The question was at which biaxial strain in the (001) plane the mean nearest-neighbour distance of GaAgTeSe (Cc) would come to 2.5306 Å, with a tolerance of 0.0010 Å. Calculations with PBEsol in GPAW were used to answer it. Runs were limited to -2.4, -1.2, 0, +1.2 and +2.4 %, and the answer was sought among these settings only.

The search began with a run at −1.2 % and a result of 2.5272 Å. The next setting followed from physics: stretching a crystal usually moves its atoms apart. As the value was too low, we ran +1.2 %, which gave 2.5381 Å.

The last two runs, joined by a straight line, pointed to about −0.5 %. The next run was therefore made at 0 %, the nearest available setting, and gave 2.5327 Å. The target of 2.5306 Å lay between the results for −1.2 % and 0 %, but neither came within the tolerance. The closest was 0 %, with 2.5327 Å. A straight line between the two results reached the target at about −0.5 %.